The question is which of 11 selenium-doped crystals reaches a substitution energy of 2.83 eV, within 0.10 eV. Candidates are calculated one after another using PBE in VASP 6.6.1. The candidates, with change in volume per atom as known from earlier calculations:

```
candidate   crystal structure                                                                defect  change in volume (%)
Cd3HgTe4                  R3m                                            Se-doped, cell of 32 atoms                −1.151
Pb2TeS                   R-3m  Se-doped, −1.5% biaxial strain in the (0001) plane, cell of 28 atoms                 0.501
LaCl3                  P6_3/m                                            Se-doped, cell of 24 atoms                 1.622
InN                 rock salt                                            Se-doped, cell of 32 atoms                 5.871
AlGa3Sb4                 P3m1                                            Se-doped, cell of 32 atoms                −0.270
Ga2InSb2As               P3m1                                            Se-doped, cell of 24 atoms                −0.630
ReMoTe2S2                Imm2                                            Se-doped, cell of 24 atoms                −1.519
Zn2Cd2HgS5                R3m                                            Se-doped, cell of 30 atoms                 0.939
B4P3N                   P-43m                                            Se-doped, cell of 32 atoms                 1.519
GaInSbAs                 P3m1                                            Se-doped, cell of 36 atoms                −0.314
Ti3CN2                  P-3m1                                            Se-doped, cell of 24 atoms                 6.545
```

For selenium-doped crystals, earlier calculations found a higher substitution energy mostly where the change in volume per atom is larger. The next candidate is picked on that basis. First candidate: Se-doped B4P3N, with a substitution energy of 2.29 eV. Since the value is too low, Se-doped LaCl3 is tried next for its larger change in volume per atom of 1.622 %. It gives 2.84 eV. Found after two runs: this crystal is within the tolerance of the target value.